Which of these 13 crystals that contain silicon has a band gap of 2.1 eV, within 0.3 eV? We calculate the band gap one candidate at a time with r2SCAN+rVV10 in the unnamed plane-wave code. The table gives the known mean atomic mass of each candidate.

| candidate | structure | mean atomic mass (u) |
|---|---|---|
| ZnSiN2 | Pna2_1 | 30.4 |
| MoSi2 | P6_222 | 50.7 |
| SiSe2 | Ibam | 62.0 |
| SiO2 | R32 | 20.0 |
| SiO2 | C2/c | 20.0 |
| CaSiH6 | R-3 | 9.3 |
| Ta2Si | I4/mcm | 130.0 |
| SiO2 | I-42d | 20.0 |
| MoSi2 | I4/mmm | 50.7 |
| SiO2 | CdI2 type | 20.0 |
| Fe11Si5 | Pm-3m | 47.2 |
| SiC | zinc blende | 20.0 |
| SiS2 | I-42d | 30.7 |

Among crystals that contain silicon, a higher mean atomic mass has mostly gone with a smaller band gap in earlier results, so that is our guide here. Starting with SiO2 (CdI2 type), we get a band gap of 7.2 eV. The value is too high, so we went for SiSe2, which has a higher mean atomic mass of 62.0 u. It gives 2.0 eV. This is the one we were looking for, found after two runs.